### Screening films with (100) faces for a set ionisation energy

Candidate by candidate, PBE calculations in VASP test 13 films with (100) faces for an ionisation energy within 0.100 eV of 4.916 eV.

Earlier calculations already give the band gap of each candidate, listed below.

```
candidate	crystal structure	film	band gap (eV)
Si3GeO8(100)	Cmmm	9.1 Å	2.861
LiP5(100)	Pna2_1	5.3 Å	0.671
CdHg4S5(100)	I-4m2	6.4 Å	0.902
Si2GeC(100)	Pmn2_1	6.7 Å	0.565
BiSbSe3(100)	Pnma	5.8 Å	0.922
GaAlAs2(100)	P-4m2	14.3 Å	0.843
TiO2(100)	rutile	9.3 Å	2.389
TiBrCl(100)	P4/nmm	6.9 Å	0.593
HfO2(100)	I4_1/amd	6.0 Å	3.987
Zn5TeSe2S2(100)	I-4m2	4.0 Å	1.782
YClO(100)	P4/nmm	7.8 Å	4.423
Ga6AsP5(100)	C2	11.8 Å	1.097
LiMnAsO4(100)	I-4	7.5 Å	1.563
```

For films with (100) faces, earlier results link the two properties: where the band gap is larger, the ionisation energy is mostly higher too. That pattern steers the search.

We begin with HfO2(100), which gives 6.448 eV. Too high. We turn to TiO2(100), whose band gap is smaller at 2.389 eV, and obtain 7.674 eV. TiO2(100) goes the wrong way, which shows that the band gap alone does not decide the outcome. We carry on. To bring the value down, we try Si2GeC(100), with a band gap of 0.565 eV, which is smaller. It returns 4.963 eV. This crystal fits the target, and the search finishes after three runs.